The aim was to find the pressure at which PdPbS2 (Imma) has a mean nearest-neighbour distance of 2.482 Å, to within 0.001 Å, using PW91 calculations in SIESTA. The available runs are restricted to 0, 2, 4 and 8 GPa, and intermediate settings were not computed.

We started at 4 GPa, which gives 2.478 Å. The value so far is too low, and since pressure usually brings the atoms closer together, the next run moved to 0 GPa, which gave 2.493 Å. By a linear estimate from the last two results the target lies near 2.9 GPa, so the next run was at 2 GPa, the closest available, giving 2.484 Å. The search ends without a match. The settings 2 GPa and 4 GPa are neighbours, and the target of 2.482 Å falls between their results, yet both miss the tolerance. The closest result, 2.484 Å, comes from 2 GPa. Interpolating linearly between the two suggests about 2.7 GPa.